**Finding the pressure that gives Pd2Ge (P6_3/mmc) a wanted volume per atom**

For Pd2Ge (P6_3/mmc), we look for the pressure that brings the volume per atom to 14.07 Å³, within 0.03 Å³. Each setting is calculated with PBEsol, using VASP. The available settings are 0, 2.5, 5, 7.5 and 10 GPa. Runs at other values are not possible.

At 0 GPa the result is 14.61 Å³.

So far the result is too high. From physics we know that pressure lowers the volume per atom. Following that, the next run is at 2.5 GPa, which gives 14.41 Å³.

The linear estimate from the last two runs is about 6.8 GPa. The nearest setting that can be used is 7.5 GPa. It gives 14.06 Å³.

The result falls within the tolerance. No further runs are needed.